Which of 10 crystals that contain tin has a formation energy of −2.071 eV/atom, within 0.080 eV/atom? We calculate the formation energy for one candidate at a time, with SevenNet-0 in SevenNet.

Earlier calculations give the volume per atom of each candidate. The table lists them.

```json
[
  {"candidate": "HfPdSn (half-Heusler)", "volume per atom (Å³)": 23.6},
  {"candidate": "TiSn3S8 (R-3m)", "volume per atom (Å³)": 23.4},
  {"candidate": "Si2GeSnO8 (P-1)", "volume per atom (Å³)": 9.5},
  {"candidate": "YPt2SnP (P4/nmm)", "volume per atom (Å³)": 20.1},
  {"candidate": "Mg2SiSnN4 (P2_1)", "volume per atom (Å³)": 12.5},
  {"candidate": "Si2GeSn3O12 (P2)", "volume per atom (Å³)": 16.7},
  {"candidate": "TiSnPbC (P3m1)", "volume per atom (Å³)": 21.4},
  {"candidate": "Sc9In2SnB3 (P-3m1)", "volume per atom (Å³)": 20.6},
  {"candidate": "Cd3SnO (Pm-3m)", "volume per atom (Å³)": 21.0},
  {"candidate": "Si6Ge4SnC (Cm)", "volume per atom (Å³)": 20.2}
]
```

Earlier results for crystals that contain tin show that those with a larger volume per atom mostly have a higher formation energy. We use this to guide the choice. Candidate one is TiSnPbC. The calculation gives 0.689 eV/atom. The result lies above the target. The next candidate needs a smaller volume per atom. We take Mg2SiSnN4 (12.5 Å³) and get −0.775 eV/atom. Above the target. Next comes Si2GeSnO8, with a smaller volume per atom of 9.5 Å³. It gives −2.076 eV/atom. This is the crystal we are looking for, so the search ends.